Here I determine the strain along [010] under uniaxial stress at which Ga3AlN4 (Amm2) reaches a minimum direct gap of 2.691 eV, within 0.007 eV, by calculation with r2SCAN in VASP 6.6.1. Runs are only possible at -1, 0, +1 and +2 %.

The first run, at 0 %, gives 2.656 eV. The value is below the target. To learn which direction raises it, I run a second point at +2 % and get 2.555 eV. I draw a straight line through the last two results. It meets the target near -0.7 %, so I run at -1 %, the closest setting, and get 2.691 eV. The result lies within the tolerance, and I end the search.